## Finding the biaxial strain in the (0001) plane that gives InNi2Ag (P-6m2) a chosen density

At which biaxial strain in the (0001) plane does the density of InNi2Ag (P-6m2) reach 8.635 g/cm³, within 0.020 g/cm³? Calculations with MACE-MPA-0 in MACE answer this. Calculations are available only at the following settings: -1.5, 0, +1.5 and +3 %.

The search begins at 0 %, where the result is 8.475 g/cm³. The value so far is too low. Since stretching a crystal usually lowers its density, the next setting should lie on the side this indicates, so we try −1.5 %. It gives 8.625 g/cm³. That is close enough to 8.635 g/cm³, and the search stops after two runs.